# Finding the biaxial strain in its plane that gives WMoTe4 (single layer) a desired electron affinity

The aim here is to find the biaxial strain in its plane at which WMoTe4 (single layer) has an electron affinity of 3.624 eV to within 0.020 eV. We address this with PBEsol in VASP 6.6.1. Runs are available at -1.2, 0, +1.2 and +2.4 % and at no other settings.

Our first calculation was done at 0 %. It yields 3.671 eV. Since the result is too high and one run alone does not show the direction, a second run followed at +2.4 %. It yields 3.971 eV. We had moved the wrong way, so the next run was placed at -1.2 %, on the other side. The result is 3.621 eV. That result lies within the tolerance, and no further runs were needed. The search took three runs in total. By interpolation between the runs, the setting for exactly 3.624 eV is about -1.13 %.